The question is at which biaxial strain in the (0001) plane the minimum direct gap of Na2TiMoO6 (R3) reaches 1.781 eV, within 0.005 eV. Calculations with LDA in CP2K 2026.2 provide the answer. Calculations are available only at -3, -1.5, 0, +1.5 and +3 %, so the search is confined to these settings.

Starting at 0 %, the calculation gives 1.793 eV. The result lies above the target. To find out which way to go, a further run at -3 % was performed, which gives 1.886 eV. Reversing direction, the calculation at +1.5 % gives 1.770 eV. No available setting meets the target of 1.781 eV within the tolerance. It falls between the results of the adjacent settings 0 % and +1.5 %, of which +1.5 % comes closest with 1.770 eV. Linear interpolation between them places the target at roughly +0.8 %.